Finding the share of S replaced by Te that gives Li3NbS4 (P-43m) a chosen mean nearest-neighbour distance

Which share of S replaced by Te gives Li3NbS4 (P-43m) a mean nearest-neighbour distance of 2.406 Å? The tolerance is 0.009 Å. Runs with PBEsol in VASP settle this. The permitted settings are 0, 25, 50, 75 and 100 %. Runs at other settings are not possible.

Starting at 100 % gives a value of 2.670 Å. The first setting tried was the outermost one available. The value it produced was too high. Only one direction is left open. The next run uses 75 % and returns 2.454 Å. The last step went the right way but not far enough. The next run is further on, at 50 %. It gives 2.423 Å. A linear estimate from the last two runs puts the target near 36 %. The run is made at 25 %, the closest setting. The result is 2.378 Å. The settings 25 % and 50 % are neighbours among those available. The target of 2.406 Å lies between their results. Neither result is within the tolerance. The closer of the two is 50 %, with 2.423 Å. A straight line between the two results reaches the target at about 41 %.